Which biaxial strain in the (0001) plane gives SiO2 (P3_221) an in-plane stress of 0.81 GPa, to within 0.09 GPa? This is determined by calculations with PET-OMat-S in UPET. Only the settings -1, -0.5, +0.5 and +1 % are available for runs.

The search begins at -0.5 %, which gives -0.48 GPa. The current value is too low. Since more stretching needs more tensile stress, the next run uses +0.5 %, which gives 0.44 GPa. A straight line through the last two runs reaches the target at about +0.90 %. The nearest available setting is +1 %, which gives 0.87 GPa. That meets the target of 0.81 GPa. Search complete.

All runs from the text above, in order of execution, are collected in the table below.

| strain (%) | in-plane stress (GPa) |
|---|---|
| -0.5 | -0.48 |
| 0.5 | 0.44 |
| 1 | 0.87 |